At which biaxial strain in the (001) plane does the density of Si3Ge3N8 (Cc) reach 4.141 g/cm³, within 0.009 g/cm³? I answer this with MACE-MPA-0 calculations in MACE. Runs are available at -0.75, 0, +0.75 and +1.5 % and at no other settings.

Run one, at 0 %: 4.205 g/cm³. The value so far is too high. Since stretching a crystal usually lowers its density, I moved to +1.5 %, which gives 4.118 g/cm³.

Runs at 0 % and +1.5 % enclose the target, so I go to +0.75 %. It gives 4.162 g/cm³. The search ends without a match. Results for +0.75 % and +1.5 %, adjacent settings, fall on either side of 4.141 g/cm³, and both are outside the tolerance. +0.75 % comes closest at 4.162 g/cm³. Interpolating linearly between them, I estimate the target setting at about +1.11 %.

For reference, I give the full list of runs in the order in which they were carried out.

| strain (%) | density (g/cm³) |
|---|---|
| 0 | 4.205 |
| 1.5 | 4.118 |
| 0.75 | 4.162 |